The task is to find out at which thickness of a film with (11-20) faces the mean nearest-neighbour distance of GaCdSbSe (R3m) equals 2.5324 Å, within 0.0005 Å, using calculations with PBEsol in the unnamed plane-wave code. Only the settings 6.5, 10.8, 15.1 and 19.4 Å can be used for the runs, so we have to pick from this list.

The first run, at 19.4 Å, gives 2.5411 Å. Here is what we know so far: the first run used the end of the range, and its value is too high. The remaining settings all lie on one side of it. Trying 15.1 Å next, we get 2.5375 Å. The value moved towards the target but did not reach it, so we continue to 10.8 Å and get 2.5322 Å. This falls within the tolerance, so the search is finished.